### Finding the right pressure for a target minimum direct gap in Sr2TiSnO6 (P4/mmm)

Using vdW-DF-cx in SIESTA 5.4.2, I looked for the pressure at which the minimum direct gap of Sr2TiSnO6 (P4/mmm) equals 3.19 eV to within 0.01 eV. The settings available to me were limited to 0, 2.5, 5 and 7.5 GPa.

The first calculation, at 0 GPa, comes out at 3.07 eV. Because I had started at an extreme setting and fallen short, there was only one direction left to go. I moved to 5 GPa and obtained 3.19 eV. Since this is within the tolerance, there was no need for another run.